# Selecting among point defects in crystals that contain mercury by change in volume per atom

Which of 12 point defects in crystals that contain mercury has a change in volume per atom of -1.86 %, within 0.20 %? We answer this by calculating the change in volume per atom of one candidate after another with LDA in VASP. The distance to the site's neighbours of each candidate is known from earlier calculations and is listed below.

| candidate | crystal structure | defect | mean distance to neighbours (Å) |
|---|---|---|---|
| CdHgS2 | Cm | 16.7% Cl | 2.77 |
| Hg8Te2Se3S3 | P3m1 | Br-doped, cell of 48 atoms | 2.94 |
| Zn3CdHg2Te6 | P3m1 | Al-doped, cell of 36 atoms | 2.69 |
| CdHg2Te3 | C222 | Zn-doped, cell of 24 atoms | 2.63 |
| ZnHgTeSe | R3m | 14.3% Au | 2.62 |
| Cd3HgTe3Se | R3m | P-doped, cell of 32 atoms | 2.47 |
| ZnHg3Te4 | P-4m2 | 16.7% Cu | 2.51 |
| Ti3Hg | Cu3Au type | Ga-doped, cell of 32 atoms | 2.78 |
| ZnHgS2 | P3m1 | 12.5% Sb | 2.62 |
| Hg2TeS | R3m | Au-doped, cell of 28 atoms | 2.53 |
| LiHg3 | P6_3/mmc | Zn-doped, cell of 24 atoms | 3.02 |
| HgPbTeS | R3m | Zn-doped, cell of 32 atoms | 2.62 |

Earlier results for point defects in crystals that contain mercury show that those with a larger distance to the site's neighbours mostly have a larger change in volume per atom. This guides the choice of candidates.

The calculation begins with Zn-doped LiHg3 and yields 0.72 %. To lower the result, we select Ga-doped Ti3Hg, with a smaller distance to the site's neighbours of 2.78 Å. Its value is -1.05 %. Linear estimation from the last two results points to a distance to the site's neighbours of about 2.67 Å. We take Al-doped Zn3CdHg2Te6, whose distance to the site's neighbours of 2.69 Å is the closest available, and obtain 1.02 %. Contrary to the rule of thumb, Al-doped Zn3CdHg2Te6 moved the result away from the target. The distance to the site's neighbours thus does not determine the outcome alone, and the search goes on. Since the result exceeds the target, the next candidate has a smaller distance to the site's neighbours. This is ZnHg3Te4 with 16.7% Cu (2.51 Å), which gives -4.84 %. This is below the target, so a crystal with a larger distance to the site's neighbours is next: Zn-doped CdHg2Te3, with 2.63 Å. It gives -1.78 %. This crystal meets the target, and no further candidates are examined.